**Search for a target minimum direct gap among crystals of space group R3c**

Out of 13 crystals of space group R3c, I wanted one whose minimum direct gap came to 3.741 eV within 0.100 eV. I ran PBEsol calculations in FLEUR MaX-R8.1, one candidate after another. The structures were not relaxed in these runs, as that had already been done with PBE.

The mean atomic mass of each candidate was already known and is listed below.

```json
[
  {"candidate": "LiNbO3", "mean atomic mass (u)": 30},
  {"candidate": "MgTiO3", "mean atomic mass (u)": 24},
  {"candidate": "AlInO3", "mean atomic mass (u)": 38},
  {"candidate": "TaAgS3", "mean atomic mass (u)": 77},
  {"candidate": "ScInO3", "mean atomic mass (u)": 42},
  {"candidate": "MgPbO3", "mean atomic mass (u)": 56},
  {"candidate": "ScGaO3", "mean atomic mass (u)": 33},
  {"candidate": "ScBiO3", "mean atomic mass (u)": 60},
  {"candidate": "LiTaS3", "mean atomic mass (u)": 57},
  {"candidate": "MgSiO3", "mean atomic mass (u)": 20},
  {"candidate": "LiNbS3", "mean atomic mass (u)": 39},
  {"candidate": "AlGaO3", "mean atomic mass (u)": 29},
  {"candidate": "LiTaO3", "mean atomic mass (u)": 47}
]
```

Among crystals of space group R3c, earlier results showed mean atomic mass and minimum direct gap mostly moving in opposite directions: a higher mean atomic mass usually meant a smaller minimum direct gap. This guided the choice.

The first candidate was AlInO3, and its minimum direct gap came out as 2.205 eV. Since the value was too low, I went for MgSiO3, with a lower mean atomic mass of 20 u. It came out at 5.097 eV. Joining the last two results with a straight line gave about 28 u for the mean atomic mass needed. I picked AlGaO3 (29 u), the nearest one left, and got 3.649 eV. That matched the target of 3.741 eV within the tolerance, which made this crystal the answer.